Candidates: 12 crystals of space group C2 that contain sulfur. Wanted: a mean nearest-neighbour distance of 2.206 Å, tolerance 0.010 Å. The mean nearest-neighbour distance is computed candidate by candidate with PET-MAD-S 1.6 in UPET 0.3.1.

The table lists the mean atomic mass of all candidates, known beforehand.

```
candidate     mean atomic mass (u)
Al2In2Se3S3                     62
In2Ag2SeS3                      78
Ga2Ag2Se3S                      78
Cd4Hg2Te4SeS                   123
In2Au2SeS3                     100
CdCu2SnSe2S2                    73
KInP2S7                         40
Si4Se7S                         58
In2Ag2Te3S                     108
In2Cu2SeS3                      66
Al2In2Se5S                      71
AlInCdTe2S2                     82
```

Guide for this search: among crystals of space group C2 that contain sulfur, those with a higher mean atomic mass mostly have a larger mean nearest-neighbour distance. This comes from earlier results.

CdCu2SnSe2S2 is calculated first. It gives 2.382 Å. Too high. So the next pick has a lower mean atomic mass. KInP2S7, with 40 u, gives 2.208 Å. The target was 2.206 Å. This crystal meets it. No further candidates are needed.